The pressure that brings the lattice parameter a of TiS2 (R-3m) to 3.3757 Å ± 0.0030 Å is sought, using r2SCAN+D3(BJ) in VASP. The answer must come from runs at 0, 1, 2, 3 and 4 GPa, since these are the only settings that can be computed.

Starting at 0 GPa gives 3.4041 Å. The value is too high. Since pressure usually shortens the lattice parameters, the next run uses 1 GPa, which gives 3.3885 Å. The last two runs, joined by a straight line, meet the target at roughly 1.8 GPa. The next run is at 2 GPa: 3.3741 Å. With this result inside the tolerance, the search ends. It took three runs.